Among 11 crystals with the half-Heusler structure that contain tin, one with a Young's modulus of 63.70 GPa (within 7.00 GPa) is sought. Candidates are calculated one after the other with PBEsol in GPAW.

For each candidate, formation energy is already known from earlier calculations and is listed here:

| candidate | formation energy (eV/atom) |
|---|---|
| InNiSn | -0.237 |
| ScCuSn | -0.606 |
| LiAlSn | -0.195 |
| TaCoSn | -0.354 |
| MgCuSn | -0.211 |
| TiNiSn | -0.603 |
| MgAgSn | -0.206 |
| LuCdSn | -0.178 |
| MgZnSn | -0.124 |
| HfNiSn | -0.697 |
| LuHgSn | -0.296 |

Since earlier results for crystals with the half-Heusler structure that contain tin show that a lower Young's modulus is mostly found together with a higher formation energy, the candidates were chosen accordingly.

The search begins with InNiSn. Its Young's modulus comes out as 115.12 GPa.

Too high a value is obtained, so the search moves to a higher formation energy. LuCdSn, at -0.178 eV/atom, gives 27.09 GPa.

A straight line through the last two results puts the target at a formation energy of about -0.203 eV/atom. Of the remaining candidates, MgAgSn comes nearest (-0.206 eV/atom), and it gives 66.22 GPa.

This crystal meets the tolerance and is the one that was looked for.